To identify which of 11 crystals of space group Cmmm reaches a longitudinal speed of sound of 4.301 km/s, within 0.100 km/s, the candidates are calculated in turn with SevenNet-l3i5 in SevenNet.

The table below lists the mean nearest-neighbour distance of the candidates as known from earlier calculations.

```
candidate   mean nearest-neighbour distance (Å)
ZrTeO4                                   2.1458
Pb4TeSe3                                 3.1210
TiTeO4                                   2.0214
Ir3RuO8                                  1.9773
TaNb                                     2.8724
BaSrHf2O6                                2.2365
ScNbO4                                   2.0249
Ba3Nb2SnO9                               2.2532
Mn2InB2                                  2.1002
Sn4TeSe3                                 3.0360
HfTeO4                                   2.1175
```

For crystals of space group Cmmm, a larger mean nearest-neighbour distance has mostly been found together with a lower longitudinal speed of sound. The next candidate is chosen on this basis.

The search starts with ZrTeO4, giving 6.556 km/s. This is too high, so a crystal with a larger mean nearest-neighbour distance is taken next: TaNb, with 2.8724 Å. It gives 4.046 km/s. Too low a value is obtained, so the search moves to a smaller mean nearest-neighbour distance. For Ba3Nb2SnO9, with 2.2532 Å, the result is 6.112 km/s. The search ends without a match. The mean nearest-neighbour distance of the wanted crystal is placed between 2.2532 Å and 2.8724 Å by the results so far and by the rule that guided the search. None of the candidates not yet tried lies in that range. Closest was TaNb, at 4.046 km/s.